Which of 15 crystals of space group P4/mmm has a net spin moment per atom of 1.229 μB, within 0.050 μB? The net spin moment per atom is calculated with PBE in SIESTA, one candidate at a time.

The volume per atom of every candidate has been calculated before. These values appear in the table.

```
candidate   volume per atom (Å³)
Al2CoRh                    12.74
SrCoSO2                    14.69
BaSr2Ru3O9                 12.75
MnFeNi6                    11.26
Co2Cu                      13.65
Fe2CoNi                    11.65
FeCoNi5Pd                  11.66
LiFePt2                    13.84
TaAlCo2                    12.97
Al2CoNi                    11.90
Ba3NiP2O                   29.41
Ti2MnRu                    14.05
Ca2TaFeO6                  12.33
Sr3HfMn2O9                 12.49
Sr2TaRuO6                  13.04
```

Earlier results for crystals of space group P4/mmm show that a larger volume per atom mostly goes with a smaller net spin moment per atom. This guides the choice among these candidates.

First comes Ti2MnRu. The calculated net spin moment per atom is 0.120 μB.

This is too low. The next candidate should have a smaller volume per atom. MnFeNi6, at 11.26 Å³, gives 1.250 μB.

Its result lies within the tolerance of the target value, 1.229 μB. This crystal is the one sought.